We look among 12 zinc-doped crystals for one with a substitution energy of 4.940 eV, within 0.090 eV. The substitution energy is calculated for one candidate at a time, with PET-OMat-S in UPET 0.3.1. Known values of change in volume per atom from earlier calculations:

```
candidate   crystal structure                                                               defect  change in volume (%)
AuPt                   P4/mmm                                           Zn-doped, cell of 24 atoms                -0.741
SrAl4                  I4/mmm                                           Zn-doped, cell of 25 atoms                -0.556
LiMg7                   P-6m2                                           Zn-doped, cell of 32 atoms                -1.408
AlGaAg2O4               P-3m1                                           Zn-doped, cell of 32 atoms                 1.676
Ga2InN3                  P3m1                                           Zn-doped, cell of 36 atoms                 0.567
Cr2AlC               P6_3/mmc                                           Zn-doped, cell of 32 atoms                -0.018
TiCo                CsCl type                                           Zn-doped, cell of 32 atoms                -0.847
GaIn4Sb5                  R3m                                           Zn-doped, cell of 30 atoms                -1.809
InAg3                    Cmmm  Zn-doped, +0.5% biaxial strain in the (110) plane, cell of 32 atoms                -0.179
Ag3Sn                    Pmmn                                           Zn-doped, cell of 32 atoms                -0.113
Co3PdSi3Ge                 R3                                           Zn-doped, cell of 32 atoms                -0.479
ScInO3                    R3c                                           Zn-doped, cell of 40 atoms                -0.603
```

For zinc-doped crystals, change in volume per atom and substitution energy mostly rise together in earlier results. A larger change in volume per atom therefore suggests a higher substitution energy.

First, Zn-doped AuPt: the substitution energy is -0.921 eV.

Below the target, the search moves to a larger change in volume per atom and takes Zn-doped AlGaAg2O4 (1.676 %). This gives 4.917 eV.

This crystal matches the target of 4.940 eV. No further candidates are needed.